## Selecting the thickness of a film with (110) faces for a given mean nearest-neighbour distance in CaMgGe (half-Heusler)

This section seeks the thickness of a film with (110) faces for which CaMgGe (half-Heusler) attains a mean nearest-neighbour distance of 2.8673 Å, allowing a deviation of 0.0040 Å. The mean nearest-neighbour distance is calculated with PET-OMat-S using UPET. Runs were possible at 4.8, 9.6, 14.4 and 19.2 Å only, and the discussion below is confined to these settings.

The first calculation, at 19.2 Å, gives 2.8851 Å. An extreme setting was chosen for the first run, and the result exceeds the target. Consequently the search is confined to one side of the range. The next run, at 9.6 Å, returns 2.8399 Å.

The target falls between the values obtained at 9.6 Å and at 19.2 Å. A run at 14.4 Å, lying between them, yields 2.8673 Å. The target is reached at 14.4 Å, with a value of 2.8673 Å, after three runs.